This section asks which biaxial strain in the (001) plane gives GaInO3 (C2/m) a density of 6.175 g/cm³, within 0.010 g/cm³, and answers it with PET-OMAD-S calculations in UPET. Calculations can be done at -1.6, -0.8, 0, +0.8 and +1.6 % and at no other setting.

The first value, obtained at 0 %, is 6.236 g/cm³. It is known that stretching a crystal usually lowers its density. With the current value too high, the search continues at +0.8 %, which yields 6.176 g/cm³. With this value the target of 6.175 g/cm³ is met, and no further run is needed.